The question is this. Which of 14 crystals that contain vanadium has a density of 5.88 g/cm³, within 0.10 g/cm³? The density is calculated for one candidate at a time, with PET-MAD-S 1.6 in UPET.

We already know the mean atomic mass of all candidates. It is listed below.

```json
[
  {"candidate": "VMoO5", "structure": "I4mm", "mean atomic mass (u)": 32.41},
  {"candidate": "VWO5", "structure": "I4mm", "mean atomic mass (u)": 44.97},
  {"candidate": "TiVC2", "structure": "P-4m2", "mean atomic mass (u)": 30.71},
  {"candidate": "Nb2V2CN3", "structure": "P3m1", "mean atomic mass (u)": 42.72},
  {"candidate": "ZrTiVSi3", "structure": "Amm2", "mean atomic mass (u)": 45.71},
  {"candidate": "VAlN", "structure": "P4/nmm", "mean atomic mass (u)": 30.64},
  {"candidate": "TaVO5", "structure": "Cmcm", "mean atomic mass (u)": 44.56},
  {"candidate": "TaVO5", "structure": "Cmmm", "mean atomic mass (u)": 44.56},
  {"candidate": "TiVZn6", "structure": "P4/mmm", "mean atomic mass (u)": 61.39},
  {"candidate": "Li2VBiO6", "structure": "R3", "mean atomic mass (u)": 36.98},
  {"candidate": "Ti2VCN2", "structure": "C2", "mean atomic mass (u)": 31.12},
  {"candidate": "Ta5VC6", "structure": "Pmmm", "mean atomic mass (u)": 85.65},
  {"candidate": "VInPb2O6", "structure": "Amm2", "mean atomic mass (u)": 67.62},
  {"candidate": "ScZr5VTe2", "structure": "Amm2", "mean atomic mass (u)": 89.69}
]
```

Earlier results for crystals that contain vanadium show a pattern. Those with a higher mean atomic mass mostly have a higher density. This guides the choice of candidates. The search starts with TaVO5 (Cmcm), which gives 4.64 g/cm³. Too low. We move to a higher mean atomic mass and select TiVZn6, with 61.39 u. There the value is 7.29 g/cm³. Drawing a straight line through the last two points, we expect the target at a mean atomic mass of roughly 52.44 u. We take ZrTiVSi3 (45.71 u), the nearest remaining. The result is 4.88 g/cm³. This search closes without a result after three runs. Its guiding rule and the values found so far point to a mean atomic mass above 45.71 u and below 61.39 u. No candidate left untried lies in that window. The best approach was 4.88 g/cm³, for ZrTiVSi3.